# Substitution energy across cadmium-doped crystals: finding a match to the target

The aim is to find, among 12 cadmium-doped crystals, a crystal whose substitution energy is 6.3 eV to within 0.3 eV. Each candidate is calculated in turn with PBEsol using Quantum ESPRESSO 7.5.

The table below lists the distance to the site's neighbours for each candidate, taken from earlier calculations.

```
candidate  crystal structure                             defect  mean distance to neighbours (Å)
Y4As2S3                P-6m2         Cd-doped, cell of 27 atoms                           2.6768
NaTlO2                  R-3m         Cd-doped, cell of 28 atoms                           2.2979
LiZnN           half-Heusler         Cd-doped, cell of 48 atoms                           2.2845
InSb             zinc blende         Cd-doped, cell of 32 atoms                           2.7829
AlCuO2                  R-3m         Cd-doped, cell of 28 atoms                           2.2096
AlF3                    R-3c         Cd-doped, cell of 32 atoms                           2.0892
CuAu3                 P4/mmm         Cd-doped, cell of 32 atoms                           2.7956
TlS                   I4/mcm         Cd-doped, cell of 32 atoms                           2.5721
MgPd5P                P4/mmm         Cd-doped, cell of 28 atoms                           2.8122
ScAlN2                 P-3m1         Cd-doped, cell of 48 atoms                           2.2425
AlGaIn2O6              P-6m2         Cd-doped, cell of 30 atoms                           2.2607
MgH2O2                     –  Cd-doped, sheet, cell of 35 atoms                           2.2870
```

Among cadmium-doped crystals, earlier results indicate that a larger distance to the site's neighbours usually goes with a lower substitution energy. That trend is used to guide the search.

Cd-doped NaTlO2 was calculated first and gives a substitution energy of 0.7 eV. As the result lies below the target, the search continues with Cd-doped AlCuO2, where the distance to the site's neighbours is smaller at 2.2096 Å, and obtains 6.4 eV. Since this meets the target value 6.3 eV, the search is finished.